In this exercise, the band gap of 8 crystals of space group Pmn2_1 that contain oxygen is calculated one at a time with LDA in Quantum ESPRESSO until one comes within 0.100 eV of 6.396 eV.

For each candidate, the volume per atom was obtained in earlier calculations. The values are collected here.

```
candidate  volume per atom (Å³)
NbVO4                    10.466
InHO2                     9.513
SiPbO4                   10.476
SiGeO4                    8.423
GaHO2                     7.569
AlHO2                     6.782
TaVO4                    10.521
GePbO4                   11.363
```

For crystals of space group Pmn2_1 that contain oxygen, the volume per atom and the band gap mostly move in opposite directions in earlier results, with a larger volume per atom going with a smaller band gap. The choice below follows this.

The first candidate is SiGeO4, with a band gap of 3.228 eV. That is too low, so the next candidate should have a smaller volume per atom: AlHO2, with 6.782 Å³. It gives 6.409 eV. The search among the candidates therefore ends with this crystal, whose result lies within the tolerance.